For HgPbSeS (R3m), the aim is a volume per atom of 24.16 Å³, within 0.06 Å³. The question is what pressure gets there, and PBEsol calculations in VASP answer it. Here the choice is restricted: a run can be set up at 0, 1, 2 and 4 GPa, but nowhere else.

The search opens at 1 GPa, with a result of 23.80 Å³. It is well established that pressure lowers the volume per atom. Given that the current value is too low, 0 GPa is the natural next choice, and it yields 24.16 Å³. This lands close enough to the target of 24.16 Å³, and the search stops there.